This section finds the pressure that gives SnTe (CsCl type) a mean nearest-neighbour distance of 3.262 Å. The tolerance is 0.006 Å. PBEsol calculations in VASP 6.6.1 are used. Only the settings 0, 2, 4 and 8 GPa can be used.

We start at 0 GPa. The result is 3.299 Å. The last result is too high, and pressure usually brings the atoms closer together. The next setting is 4 GPa. It yields 3.227 Å. From a straight line through the last two points, the target lies at about 2.1 GPa. The run at 2 GPa gives 3.260 Å. This is within the tolerance, so the search ends.

Table of all runs, in the order carried out:

```
pressure (GPa)  mean nearest-neighbour distance (Å)
0                                             3.299
4                                             3.227
2                                             3.260
```